## Reaching a set density in SbI3 (R-3) by varying the pressure

The question is which pressure gives SbI3 (R-3) a density of 5.690 g/cm³, to within 0.070 g/cm³. I answered it with PET-MAD-S 1.6+D3(BJ) calculations in UPET 0.3.1. Runs are only available at 0, 2, 4 and 8 GPa.

A first run at 8 GPa gives 6.580 g/cm³.

Pressure raises the density. With the current value too high, that points to 2 GPa, and the run there gives 5.713 g/cm³.

That is close enough, so the search stops after two runs.